At which share of In replaced by Al does GaIn3O6 (R3) have a lattice parameter c of 13.2866 Å, within 0.0600 Å? Calculations with PBE in VASP provide the answer. We cannot choose the setting freely, because runs are possible only at 0, 33.3, 66.7 and 100 %.

The search begins at 33.3 %, where the value is 13.7961 Å. That is too high, and a single run does not show which way to move, so a second run follows at 100 %. It gives 13.2447 Å. Since this lies within the tolerance, no further runs are needed. In total the search took two runs.